Finding the biaxial strain in the (001) plane that gives Li3PO4 (Pnma) a chosen volume per atom

Which biaxial strain in the (001) plane gives Li3PO4 (Pnma) a volume per atom of 9.58 Å³, within 0.02 Å³? We answer this with PBEsol calculations in VASP. We treat the settings as a discrete list: -3, -2, -1 and 0 %. A run at any value outside this list is not possible.

The first run, at 0 %, gives 9.83 Å³. The last value is too high, and stretching a crystal usually gives it more volume. So we step to -2 %, where the calculation returns 9.58 Å³. With this value inside the tolerance, the search is complete after two runs.